The search here runs through 12 crystals that contain gallium, looking for an effective hole mass of 0.427 mₑ within 0.060 mₑ. Each candidate is calculated in turn with r2SCAN, using VASP.

For every candidate, the band gap is known from previous calculations:

```
candidate   structure  band gap (eV)
AlGaInSb2P     C222_1          0.540
ScGa2InS6       P-3m1          0.421
Ga4In2As5P         Cm          0.592
GaSnBO4          Pnma          3.385
Ga4SbAs3         Pmm2          0.454
Sc2GaN3          Immm          1.259
Al3Ga3AsP5         Cm          1.842
GaIn5As3P3       P3m1          0.373
Ga3BAs4         P-43m          0.798
Y5GaN6           Amm2          1.056
AlGaB2N4         P3m1          4.137
Ga2CdO4        spinel          2.299
```

Earlier results for crystals that contain gallium show that those with a larger band gap mostly have a larger effective hole mass as well, which helps guide the choice.

1. Starting with AlGaInSb2P, the calculation gives 0.137 mₑ.
2. To bring the value up, a crystal with a larger band gap is chosen: Y5GaN6, at 1.056 eV. It gives 0.390 mₑ.

This crystal fits, and the search ends here.